Consider TaAl3 (I4/mmm). Calculations with rev-vdW-DF2 in VASP are used to find the strain along [110] under uniaxial stress at which its Fermi velocity equals 3.46 ×10⁵ m/s, to within 0.01 ×10⁵ m/s. The calculations were done on structures relaxed beforehand with a separate method, PBEsol. Only the settings -1, 0, +1 and +2 % are open to calculation, so the search proceeds over this list alone.

Our first run is made at −1 %, and it gives 3.50 ×10⁵ m/s. With the first setting taken from one end of the range, the value it gives is too high, and so the search can only continue in one direction. Moving on to +1 %, we obtain 3.42 ×10⁵ m/s.

The straight line through the two latest runs meets the target at about 0.0 %. Taking the nearest available setting, 0 %, we find 3.46 ×10⁵ m/s. This falls within the tolerance, and with it the search ends after three runs in all.